Finding a target shear modulus within crystals of four elements

We search 10 crystals of four elements for one with a shear modulus of 57.74 GPa to within 3.00 GPa. Candidates are calculated one after another using PET-OMAD-S+D3(BJ) in UPET 0.3.1. For each candidate, the mean nearest-neighbour distance from earlier calculations is given in the table below.

| candidate | mean nearest-neighbour distance (Å) |
|---|---|
| AlGaIn4N6 (Pm) | 2.015 |
| SrCaPBr (P4/mmm) | 2.943 |
| ZrTiN2Cl2 (P2/m) | 2.205 |
| SiGeSnN4 (Pm) | 1.808 |
| Al6SbAsP4 (Cm) | 2.375 |
| AlGa3BiAs3 (Amm2) | 2.461 |
| YSc2AlN4 (Cm) | 2.141 |
| Y2Al2Ga3N7 (R3m) | 2.142 |
| ScGa2In3N6 (C2/m) | 2.172 |
| Zn5TeSeS3 (Imm2) | 2.359 |

For crystals of four elements, earlier results indicate that the shear modulus is mostly lower when the mean nearest-neighbour distance is larger. The search makes use of this.

We start with SrCaPBr, which gives 29.88 GPa.

Since the result is too low, the next candidate should have a smaller mean nearest-neighbour distance. We choose AlGa3BiAs3, with 2.461 Å, and obtain 28.88 GPa.

The calculation for AlGa3BiAs3 does not follow the rule of thumb, since the result moves away from the target. Other factors besides the mean nearest-neighbour distance matter, so we continue. Since the result is too low, the next candidate should have a smaller mean nearest-neighbour distance. We choose ZrTiN2Cl2, with 2.205 Å, and obtain 27.33 GPa.

The result for ZrTiN2Cl2 moved away from the target, against the rule of thumb, so the mean nearest-neighbour distance is not all that counts. The search continues. Since the result is too low, the next candidate should have a smaller mean nearest-neighbour distance. We choose AlGaIn4N6, with 2.015 Å, and obtain 59.22 GPa.

The search thus ends with this crystal, which meets the target within the tolerance.